This section describes a search among 10 crystals of three elements for a volume per atom of 19.925 Å³, within a tolerance of 0.700 Å³. Each candidate was calculated in turn with PBE as implemented in VASP. The table below lists the mean atomic mass of each candidate, which is already known.

| candidate | mean atomic mass (u) |
|---|---|
| Sc6GaN7 (R-3m) | 31.25 |
| InBiO2 (P6_3/mmc) | 88.95 |
| In2CO (P3m1) | 64.41 |
| NaAgAs (P6_3/mmc) | 68.59 |
| ZrV2P12 (C2/c) | 37.65 |
| FeNiO3 (R32) | 32.51 |
| Ba3In2Sb4 (C2/m) | 125.41 |
| Ga5In3As8 (P3m1) | 80.78 |
| Al2Ga5N7 (R-3m) | 35.76 |
| TaNb6N7 (P-6m2) | 59.75 |

The choice is guided by earlier results for crystals of three elements: those with a higher mean atomic mass mostly also have a larger volume per atom.

Starting with TaNb6N7, we obtain a volume per atom of 10.936 Å³.

This is too low, so the next candidate should have a higher mean atomic mass. We chose InBiO2, with a mean atomic mass of 88.95 u, which gives 19.746 Å³.

This crystal satisfies the target of 19.925 Å³, which ends the search.